We look for the share of Ga replaced by Sn that brings the distance to the site's neighbours of YGa2 (P6/mmm) to 2.6072 Å, with a tolerance of 0.0080 Å, using PBE calculations in GPAW. The runs are restricted to 0, 6.25, 12.5 and 25 %, and no other settings can be used.

We start at 25 %, which gives 2.6676 Å. At the extreme setting the value is too high. With no setting further out to try, the search has to continue on the opposite side, and 6.25 % is the next candidate. Its result is 2.5842 Å. A linear estimate from the last two runs puts the target at about 11.4 %. The nearest setting we can use is 12.5 %, giving 2.6042 Å. This result is close enough to the target, so no further runs are needed.